Adjusting the thickness of a film with (10-10) faces to obtain a chosen band gap for Sr2MgH6 (P-3m1)

The question addressed by these PBE calculations in FLEUR MaX-R8.1 is at which thickness of a film with (10-10) faces the band gap of Sr2MgH6 (P-3m1) equals 1.67 eV, within a tolerance of 0.02 eV. All crystals were first relaxed with PBEsol, and the calculations were then performed on the relaxed structures. Only the settings 4.7, 9.4, 14.1 and 18.7 Å were available for the runs.

The first run, at 14.1 Å, gives 1.74 eV. As the result is too high and the direction of change is not yet known, we try 18.7 Å next and obtain 1.77 eV. Since the change was in the wrong direction, the next calculation goes to the other side, to 9.4 Å, and gives 1.66 eV. Since this falls within the tolerance, the search is finished.

The table below lists all runs described above, in the order in which they were made.

```
thickness (Å)  band gap (eV)
14.1                    1.74
18.7                    1.77
9.4                     1.66
```